**Screening of crystals of space group P3m1 for effective hole mass**

Among 9 crystals of space group P3m1, a crystal is sought whose effective hole mass equals 0.233 mₑ, within 0.020 mₑ. Each candidate is calculated in turn with PBE in GPAW 26.7.0. For each candidate, the minimum direct gap is known from earlier calculations and is given here.

```
candidate	minimum direct gap (eV)
Mg2Zn4SeS5	1.774
Al2GaSb2As	0.325
Al4Sb2AsP	0.345
CaZn2O3	1.145
Al5InP6	1.639
HgPbSe2	0.585
Be2CdHgTe4	0.812
Al2InAs3	0.646
ScCuS2	1.485
```

Previous results show a trend within crystals of space group P3m1: a larger minimum direct gap mostly goes with a larger effective hole mass. The search uses this to choose.

As a starting point, Al2GaSb2As is calculated, giving an effective hole mass of 0.109 mₑ. Since the result falls short of the target, the next candidate is HgPbSe2, with a larger minimum direct gap of 0.585 eV. Its result is 0.581 mₑ. Joining the last two results by a straight line gives a minimum direct gap of roughly 0.393 eV for the target. With a minimum direct gap of 0.345 eV, Al4Sb2AsP is the closest of those left, and its result is 0.253 mₑ. This crystal is therefore the one sought, and the search ends.